Using rev-vdW-DF2 in VASP, we went through 9 crystals that contain tungsten one candidate at a time, looking for one with an effective hole mass of 0.689 mₑ, within 0.030 mₑ. Earlier calculations give the minimum direct gap for every candidate, as summarised in the following table.

```
candidate   structure  minimum direct gap (eV)
W2TeS3         Pmn2_1                    0.709
WS2               R3m                    1.882
WS2          P6_3/mmc                    1.803
NbReW2Se8        Pmm2                    0.979
W2Mo2Se7S        P3m1                    0.766
WSe2         P6_3/mmc                    1.516
WMo3Te6Se2      P-6m2                    0.594
W2TeS3           C2/m                    1.287
WMoTe4             Cm                    0.992
```

Earlier work on crystals that contain tungsten shows that their minimum direct gap and effective hole mass mostly move in opposite directions: a larger minimum direct gap tends to mean a smaller effective hole mass. This informs our choice.

For WSe2, the first candidate, we obtain 0.899 mₑ. This is too high, so we turn to a crystal with a larger minimum direct gap: WS2 (P6_3/mmc), whose minimum direct gap is 1.803 eV. It gives 0.685 mₑ. With 0.685 mₑ, WS2 (P6_3/mmc) lies close enough to 0.689 mₑ, and the search ends after two runs.